**A search of films with (11-20) faces for a given ionisation energy**

Problem: find one of 10 films with (11-20) faces with an ionisation energy of 4.46 eV, allowing 0.06 eV. Calculations use vdW-DF-C09 in SIESTA, one candidate at a time. The crystal structures were relaxed beforehand with PBE. The band gap of each candidate is known from earlier calculations and is listed below.

```
candidate          crystal structure    film  band gap (eV)
AlInSbAs(11-20)                 P3m1  10.9 Å          0.825
Li4CuAgSb2(11-20)                R3m  11.5 Å          0.160
CrAuO2(11-20)                   R-3m   6.1 Å          0.212
TiSiC2(11-20)                   P3m1   6.4 Å          0.801
GeSnTeSe(11-20)                  R3m  10.6 Å          0.598
AlWN2(11-20)                    P3m1   6.0 Å          0.338
Al2Ga3As5(11-20)                 R3m   8.1 Å          1.147
MgZnCdO3(11-20)                 P3m1   6.7 Å          1.362
Al2AsP(11-20)                   P3m1   7.9 Å          1.822
ScGaN2(11-20)                   P3m1  10.2 Å          1.882
```

Among films with (11-20) faces, a larger band gap mostly goes with a higher ionisation energy, according to earlier results. The search uses this rule. A first calculation, for Al2Ga3As5(11-20), yields an ionisation energy of 5.11 eV. The result exceeds the target. We therefore choose GeSnTeSe(11-20), whose band gap is smaller (0.598 eV), and obtain 4.72 eV. Linear estimate from the last two points: a band gap of about 0.232 eV. The closest remaining candidate is CrAuO2(11-20), at 0.212 eV, which gives 4.43 eV. The result meets the target of 4.46 eV, so this is the crystal that was looked for.